For HfGeO4 (Cmmm), the question is which biaxial strain in the (001) plane gives a volume per atom of 11.34 Å³, to within 0.02 Å³. It is answered with MACE-MPA-0 calculations in MACE. The available settings are limited to 0, +1, +2 and +3 %.

The search starts at 0 %, which gives 11.20 Å³.
The value so far is too low. Since stretching a crystal usually gives it more volume, the next setting is +2 %, which gives 11.51 Å³.
From the last two runs, a linear estimate places the target at roughly +0.9 %. The run at +1 %, the nearest setting, yields 11.35 Å³.
That is close enough to 11.34 Å³, and the search finishes here.